The task is set for HgI (I4/mmm). At which pressure does its lattice parameter a come to 4.9430 Å, within 0.0100 Å? Calculations with r2SCAN+D3(BJ) in VASP are used to answer this. Calculations can be carried out at 0, 0.5, 1 and 2 GPa, and at no other settings.

A first run at 2 GPa gives 4.7204 Å. The present value is too low. The side to search is set by a known relation: pressure usually shortens the lattice parameters. Accordingly 1 GPa is used. It yields 4.8106 Å. From a linear estimate, the target is expected near -0.47 GPa. So 0 GPa is used, as the closest setting. The result is 4.9384 Å. This is within the tolerance, and the search ends.

All runs described above are listed below in the order in which they were made.

| pressure (GPa) | a (Å) |
|---|---|
| 2 | 4.7204 |
| 1 | 4.8106 |
| 0 | 4.9384 |